Which of 9 crystals of space group F-43m has an entropy at 298 K of 32.7 J/(K·mol of atoms), within 0.4 J/(K·mol of atoms)? We calculate the entropy at 298 K for one candidate at a time, with PBEsol in VASP. Known volume per atom of the candidates, from earlier calculations:

```
candidate  volume per atom (Å³)
LiZnPtSn                  15.64
Li2InPt                   15.55
Li2AlPt                   13.45
Li2GaPt                   13.40
HfTeS                     26.66
TiAlCuPt                  14.10
TaNbW2                    16.47
TaNbRuW                   15.84
Li2AgSn                   17.02
```

Among crystals of space group F-43m, a larger volume per atom has mostly gone with a higher entropy at 298 K in earlier results, and the choice follows this. Li2InPt comes first and gives 31.9 J/(K·mol of atoms). This is too low, so next is a crystal with a larger volume per atom: TaNbW2, with 16.47 Å³. It gives 33.2 J/(K·mol of atoms). The last two results, joined by a straight line, point to a volume per atom near 16.12 Å³. Among those left, TaNbRuW at 15.84 Å³ is closest, and it gives 32.6 J/(K·mol of atoms). That matches the target of 32.7 J/(K·mol of atoms), so this crystal is the one sought. The search ends after three runs.